# Finding the biaxial strain in the (001) plane at which MgTe (rock salt) reaches a target minimum direct gap

Calculations at the HSE06@PBE level in GPAW 26.7.0 were used to locate the biaxial strain in the (001) plane at which MgTe (rock salt) attains a minimum direct gap of 3.006 eV, to within 0.009 eV. The crystal structures used in these calculations had previously been relaxed at the PBEsol level. Runs can be carried out only at 0, +0.5, +1 and +1.5 %, with no intermediate settings.

Starting at +0.5 %, we obtain 3.061 eV. As the value exceeds the target and one run alone gives no indication of direction, we tried +1 % next and obtained 3.002 eV. This agrees with the target of 3.006 eV within the tolerance, and the search therefore ends here.